### Finding the thickness of a film with (10-10) faces that gives InP (wurtzite) the wanted band gap

The question here is at which thickness of a film with (10-10) faces the band gap of InP (wurtzite) reaches 1.70 eV, within 0.04 eV. We answer it with PBE calculations in VASP 6.6.1. The available settings are 3.6, 7.3, 10.9 and 14.6 Å, and no others can be run.

The first run, at 10.9 Å, gives 0.96 eV. That falls short of the target. To see which way to go we need a second run, at 3.6 Å, and it gives 1.68 eV. That lands within the tolerance, so we are done after two runs.